Calculations with PBE in SIESTA locate the share of Mg replaced by Pb at which the volume per atom of CaMgGe (half-Heusler) comes to 26.943 Å³, accepting a deviation of 0.200 Å³. We compute this quantity only at 0, 25, 50, 75 and 100 %.

A first calculation at 75 % gives 30.046 Å³. This is too high, and a single run does not show which way to go, so we add a second run at 100 %, which gives 31.336 Å³. A straight line through the last two runs reaches the target at about 15 %. The nearest available setting, 25 %, gives 27.539 Å³. Since the step points in the right direction but is too small, the next run is at 0 %. It yields 26.326 Å³. Neither 0 % nor 25 % yields a result within the tolerance, although the target of 26.943 Å³ lies between them. We report 25 % as the closest, with 27.539 Å³, and a straight line through both results meets the target at about 13 %.